# Searching sheets that contain tin for a crystal of given ionisation energy

Which of 10 sheets that contain tin has an ionisation energy of 5.653 eV, within 0.030 eV? The ionisation energy is computed one candidate at a time with LDA in GPAW 26.7.0. All structures had been relaxed with rev-vdW-DF2 before these runs.

Here are the candidates with their band gap, taken from earlier calculations:

| candidate | form | band gap (eV) |
|---|---|---|
| SnO | single layer | 2.5 |
| SnPS3 | 2 layers | 1.5 |
| CdSnP2S6 | single layer | 1.9 |
| GeSnTeSe | 2 layers | 0.6 |
| GeSnTe2 | single layer | 0.8 |
| SnAsSe3 | single layer | 0.6 |
| Ge3SnSe4 | 2 layers | 0.8 |
| PtSnP2Se6 | single layer | 0.9 |
| GeSnBi4Te8 | 2 layers | 0.6 |
| HfSnO3 | 2 layers | 2.5 |

The choice uses a trend from earlier results for sheets that contain tin: where the band gap is larger, the ionisation energy is mostly higher too. I started with GeSnBi4Te8. Its ionisation energy comes out as 4.909 eV. Fell short. Next, CdSnP2S6, whose band gap is larger at 1.9 eV, gives 5.811 eV. Linear estimate: the target sits at a band gap near 1.7 eV. Of the remaining candidates, SnPS3 (1.5 eV) is closest, giving 5.732 eV. Joining the last two results by a straight line, the target falls at a band gap of about 1.1 eV. Next is PtSnP2Se6, at 0.9 eV: 5.657 eV. It matches 5.653 eV, which ends the search after four runs.